We seek the pressure that brings the density of B4AsP2N (Amm2) to 3.98 g/cm³, within 0.01 g/cm³, using r2SCAN calculations in VASP 6.6.1. The admissible settings are 0, 4, 8 and 12 GPa, and no others.

Run 1 (0 GPa): 3.75 g/cm³. The value so far is too low. Since pressure raises the density, the next setting is 4 GPa, on the side this indicates. It gives 3.83 g/cm³. The linear estimate is about 11.5 GPa, and the nearest setting available is 12 GPa. It gives 3.98 g/cm³. That meets the target of 3.98 g/cm³ within the tolerance, so no further run is needed.